The film height of InSe (single layer) as a function of biaxial strain in its plane

We want to find the biaxial strain in its plane at which InSe (single layer) has a film height of 5.355 Å, to within 0.006 Å. The calculations use PBEsol in Quantum ESPRESSO 7.5. Calculations can be done at -1.5, -0.75, 0, +0.75 and +1.5 % and at no other settings.

Starting at 0 %, we obtain 5.343 Å.

Too low so far. A second run at -0.75 %, to learn the direction, gives 5.374 Å. No setting works here. The settings -0.75 % and 0 % are neighbours, and the target 5.355 Å falls between their results without either being close enough. The best we can do is 0 %, at 5.343 Å. Interpolating linearly, the target would be hit at about -0.29 %.